We search for the biaxial strain in the (001) plane at which the mean nearest-neighbour distance of Mo2Se3S (Pmn2_1) reaches 2.452 Å within 0.001 Å, using r2SCAN+D3(BJ) calculations in VASP 6.6.1. The available settings are limited to -2.4, -1.6, -0.8 and 0 %.

We start at 0 % and obtain 2.463 Å.

We know that stretching a crystal usually moves its atoms apart. As the present value is too high, the search continues with -0.8 % and obtains 2.458 Å.

The last two runs define a straight line that meets the target at about -1.76 %. We therefore calculate at -1.6 %, the nearest option, which gives 2.452 Å.

This value is within the tolerance, which ends the search.